We look for the biaxial strain in the (0001) plane at which GaAs (wurtzite) has a maximum zone-centre phonon frequency without LO shift of 247.11 cm⁻¹. A deviation of up to 2.00 cm⁻¹ is accepted. Each run is a PBE calculation with VASP. Only the settings -2.4, -1.2, 0, +1.2 and +2.4 % are available for runs.

Starting point: 0 %. This gives 253.69 cm⁻¹.

We are above the target. With one point the direction is unclear, so the next run is at -2.4 %. It yields 268.23 cm⁻¹.

Drawing a straight line through the last two results gives about +1.1 %. The next run is at +1.2 %, the nearest option. The result is 246.96 cm⁻¹.

That is within the tolerance of the target. The search ends here.